This search varies the thickness of a film with (10-10) faces for AlN (wurtzite). The target is an electron affinity of 2.862 eV, give or take 0.009 eV. The calculations use PBE in GPAW 26.7.0. Structure relaxation was done separately, with PBEsol. Runs are possible only at 8.1, 10.8, 13.5 and 16.2 Å.

The first run, at 10.8 Å, gives 2.922 eV. The value is above the target. The direction is not yet known, so a second run follows at 16.2 Å. It gives 2.824 eV. Between 10.8 Å and 16.2 Å, the value must pass the target. A run at 13.5 Å gives 2.861 eV. This falls within the tolerance of the target value, 2.862 eV. The search ends after three runs.